Among 11 crystals that contain magnesium, the aim is an isotopically pure lattice thermal conductivity at 300 K of 3.48 W/(m K) (tolerance 0.50 W/(m K)). Candidates are calculated one by one using PET-OMAD-S in UPET 0.3.1. The table lists the transverse speed of sound for every candidate, taken from previous calculations.

\begin{tabular}{lr}
\hline
candidate & transverse speed of sound (km/s) \\
\hline
Mg3BeSe4 (P-43m) & 2.4 \\
MgGa2GeN4 (I-4) & 4.2 \\
CaMgO2 (R-3m) & 4.9 \\
MgCdO2 (Pmmn) & 3.3 \\
Mg3ZnSi2O8 (R-3m) & 4.9 \\
MgCd2Se3 (P3m1) & 1.7 \\
MgAg2SnSe4 (I-42m) & 1.6 \\
MgZn2Te3 (P3m1) & 1.9 \\
Mg2BeCd2Te5 (R3m) & 1.7 \\
MgCd2Te3 (P3m1) & 1.5 \\
Mg3ZnSn2O8 (R-3m) & 3.9 \\
\hline
\end{tabular}

Earlier results for crystals that contain magnesium show that a higher transverse speed of sound mostly goes with a higher isotopically pure lattice thermal conductivity at 300 K, which guides the choice of candidates.

For CaMgO2, the first candidate, the isotopically pure lattice thermal conductivity at 300 K comes out as 15.61 W/(m K). This is too high, so a crystal with a lower transverse speed of sound follows: MgGa2GeN4, with 4.2 km/s. It gives 77.62 W/(m K). The rule of thumb fails for MgGa2GeN4, whose result moved away from the target. The transverse speed of sound alone does not decide the outcome. To lower the result, the search moves to a lower transverse speed of sound with MgAg2SnSe4 (1.6 km/s), which gives 0.70 W/(m K). The value is too low. Next comes Mg2BeCd2Te5, with a higher transverse speed of sound of 1.7 km/s, giving 3.60 W/(m K). With the target of 3.48 W/(m K) met, this crystal is the one sought, found after four runs.